Finding the pressure that gives Ba3ZrTi2O9 (Pmm2) a target volume per atom

At which pressure does the volume per atom of Ba3ZrTi2O9 (Pmm2) come to 13.317 Å³, within 0.030 Å³? This was determined from PET-OMAD-S calculations in UPET. It should be kept in mind that calculations are possible at 0, 1.5, 3 and 6 GPa and at no other settings.

A first calculation was made at 0 GPa, giving 13.448 Å³. The value so far is too high. Since pressure lowers the volume per atom, the next run uses 3 GPa, which gives 13.165 Å³. From a straight line through the two most recent results, the target should be met near 1.4 GPa. The run was made at 1.5 GPa, the nearest possible setting, giving 13.302 Å³. This falls within the tolerance, so the search is complete after three runs.